The question is at which share of Cd replaced by Zn the volume per atom of Cd2SeS (P-4m2) reaches 26.40 Å³, within 0.30 Å³. This can be answered with calculations using PBE in VASP 6.6.1. The set of settings is fixed at 0, 25, 50, 75 and 100 %, and runs outside that set are not possible.

The first run, at 0 %, gives 27.90 Å³.

At an end of the range, the first value was too high. There is nothing further out to try, so the search steps inward to 25 %, where the value is 26.24 Å³.

That is within tolerance of the target, so the search stops here.

For reference, interpolation between the runs puts exactly 26.40 Å³ at about 22.6 %.